Search among films that contain potassium for a target ionisation energy

Target: an ionisation energy of 4.94 eV, within 0.10 eV. Candidates: 10 films that contain potassium. Each is calculated with PBE in CP2K 2026.2, one at a time. The geometries used here come from a prior PBEsol relaxation.

The following table gives the band gap of every candidate. The values come from earlier calculations.

```json
[
  {"candidate": "CsK3Tl2Br6(11-20)", "crystal structure": "–", "film": "7 Å, Tl at the surface", "band gap (eV)": 3.4},
  {"candidate": "CsKBr2(11-20)", "crystal structure": "–", "film": "7 Å, Cs at the surface", "band gap (eV)": 3.8},
  {"candidate": "KLaTi2O6(100)", "crystal structure": "I-42m", "film": "5.5 Å", "band gap (eV)": 3.1},
  {"candidate": "K4HgP2(11-20)", "crystal structure": "R-3m", "film": "8.4 Å", "band gap (eV)": 0.4},
  {"candidate": "K2ZnCdBi2(11-20)", "crystal structure": "P-6m2", "film": "9.6 Å", "band gap (eV)": 0.6},
  {"candidate": "KY2AgO4(010)", "crystal structure": "C2/m", "film": "5.1 Å", "band gap (eV)": 1.2},
  {"candidate": "KInS2(110)", "crystal structure": "I-42d", "film": "7.6 Å", "band gap (eV)": 2.1},
  {"candidate": "KNaLi2Te2(110)", "crystal structure": "Pmma", "film": "9.3 Å", "band gap (eV)": 2.1},
  {"candidate": "Rb2K3Cl5(010)", "crystal structure": "C2/m", "film": "10.7 Å", "band gap (eV)": 4.3},
  {"candidate": "CsK3Na2Br6(11-20)", "crystal structure": "–", "film": "7 Å, Na at the surface", "band gap (eV)": 3.7}
]
```

Earlier results for films that contain potassium show that those with a larger band gap mostly have a higher ionisation energy. This guides the choice. The search begins with CsK3Tl2Br6(11-20). The calculated ionisation energy is 5.68 eV. To bring the value down, a crystal with a smaller band gap is chosen. This is KInS2(110) (2.1 eV), which gives 5.01 eV. This crystal is the one that was looked for.